The target was a surface energy of 0.660 J/m², with a tolerance of 0.030 J/m², and the candidates were 12 films that contain indium. Each run used CHGNet 0.3.0 in the chgnet package and covered a single candidate. The mean nearest-neighbour distance of each candidate was already known from earlier calculations and is listed below.

```
candidate         crystal structure    film  mean nearest-neighbour distance (Å)
InP(110)                zinc blende   8.3 Å                                2.508
GaInSbAs(11-20)                P3m1   6.6 Å                                2.547
AlIn3N4(11-20)                 P3m1   6.9 Å                                2.027
Al2InSb3(11-20)                P3m1   6.7 Å                                2.672
K2InTl(110)                   F-43m  11.6 Å                                3.206
Ga2In3As5(100)                I-4m2   4.3 Å                                2.511
AlGaIn2N4(11-20)               P3m1   5.1 Å                                1.936
GaIn2Sb2N(100)                I-4m2   8.2 Å                                2.411
NaInO2(10-10)                  R-3m   5.7 Å                                2.153
InN(10-10)                 wurtzite  12.3 Å                                2.148
In2SbAs(11-20)                  R3m   6.7 Å                                2.675
ScInN2(110)                  P4/mmm   4.6 Å                                2.178
```

Earlier data on films that contain indium showed a larger mean nearest-neighbour distance mostly paired with a lower surface energy. The next candidate was chosen with this in mind.

The first candidate was Al2InSb3(11-20), whose surface energy came out as 0.255 J/m². The value lay below the target, so the search moved to a smaller mean nearest-neighbour distance. For GaIn2Sb2N(100), with 2.411 Å, the calculation gave 0.155 J/m². The calculation for GaIn2Sb2N(100) moved the result away from the target. The rule of thumb had not held here, so mean nearest-neighbour distance could not be the whole story, and we went on. Since the value was below the target, the search moved to a smaller mean nearest-neighbour distance with AlIn3N4(11-20), at 2.027 Å, which gave 0.709 J/m². Treating the last two results as lying on a straight line suggested a mean nearest-neighbour distance of about 2.061 Å, so InN(10-10), with 2.148 Å, was calculated next, yielding 0.649 J/m². The calculation for InN(10-10) gave 0.649 J/m², which was within the tolerance, so the search ended there.